## Search for a target maximum zone-centre phonon frequency without LO shift among crystals that contain iridium

We sought the crystal among 14 crystals that contain iridium whose maximum zone-centre phonon frequency without LO shift is 216.42 cm⁻¹, within 10.00 cm⁻¹. The maximum zone-centre phonon frequency without LO shift was calculated for one candidate at a time with LDA in SIESTA 5.4.2.

For each candidate, the volume per atom has been calculated previously. The values are collected below.

| candidate | volume per atom (Å³) |
|---|---|
| TaIr3 (Cu3Au type) | 14.3 |
| IrP4 (Immm) | 14.9 |
| AuIrSe2 (R-3m) | 21.7 |
| AlIr (CsCl type) | 13.1 |
| IrSi (P2_13) | 13.1 |
| HfMnIrGe (F-43m) | 14.1 |
| Sc2ZnIr (Heusler) | 16.2 |
| TaIr5 (C2/m) | 14.3 |
| InIrBi (half-Heusler) | 22.6 |
| VIrSi (half-Heusler) | 15.2 |
| MnIrS4 (P2_1/c) | 13.7 |
| Sr2TiIrO6 (P4/mmm) | 11.7 |
| PtIr3 (P-6m2) | 14.2 |
| NiIrSi4 (P4/mmm) | 13.9 |

The search is guided by a trend seen in earlier results for crystals that contain iridium. In these, a larger volume per atom is mostly accompanied by a lower maximum zone-centre phonon frequency without LO shift. HfMnIrGe was calculated first and gave a maximum zone-centre phonon frequency without LO shift of 230.44 cm⁻¹. With the result above the target, we turned to TaIr3, whose volume per atom of 14.3 Å³ is larger. It yielded 187.03 cm⁻¹. Since the value was below the target, we chose a crystal with a smaller volume per atom. The choice was PtIr3, at 14.2 Å³, which gave 209.90 cm⁻¹. It is therefore the crystal that was looked for. The search required three runs.